At what biaxial strain in the (001) plane does the density of Ti3MoSi2C6 (C2) reach 4.16 g/cm³, within 0.01 g/cm³? We answer this with r2SCAN calculations in the unnamed code. Runs are limited to -2, -1, 0, +1 and +2 %, and no intermediate settings are available.

The initial calculation at 0 % yields 4.19 g/cm³. So far the value is too high. It is known that stretching a crystal usually lowers its density. The search therefore moves to +2 %, which gives 4.13 g/cm³.

Drawing a straight line through the two most recent points gives about +1.0 % for the target. The closest setting we can use is +1 %, and it yields 4.16 g/cm³. This lies within the tolerance, and the search is complete after three runs in total.